The strain along [100] under uniaxial stress that gives OsSb2 (Pnnm) a chosen band gap

This entry records a search for the strain along [100] under uniaxial stress at which OsSb2 (Pnnm) attains a band gap of 0.471 eV to within 0.006 eV, using r2SCAN in GPAW. For this question the available runs cover -2, -1, 0, +1 and +2 % only.

A first calculation at 0 % returns 0.496 eV. That is above the target, but one run alone does not reveal the direction to take. A second run at -1 % yields 0.525 eV. By a linear estimate from the last two runs, the target should lie near +0.9 %. Using the closest available setting, +1 %, gives 0.467 eV. This meets the target of 0.471 eV within the tolerance, and the search is complete.